Which biaxial strain in the (11-20) plane gives BaTiO3 (R3m) a minimum direct gap of 2.125 eV, to a tolerance of 0.020 eV? Runs with LDA in GPAW settle the question. Results can be obtained at -1.6, -0.8, 0, +0.8 and +1.6 % and at no other setting.

At 0 %, the starting point, the result is 2.369 eV. The result lies above the target. To learn which way to go, a second calculation is made at +1.6 %, giving 2.557 eV.

Linear estimation from the last two runs suggests -2.08 %. Taking the nearest available setting, -1.6 %, one obtains 2.121 eV. That result lies within the tolerance, and the search is complete.

For reference, the runs are set out below in the order in which they were made.

| strain (%) | minimum direct gap (eV) |
|---|---|
| 0 | 2.369 |
| 1.6 | 2.557 |
| -1.6 | 2.121 |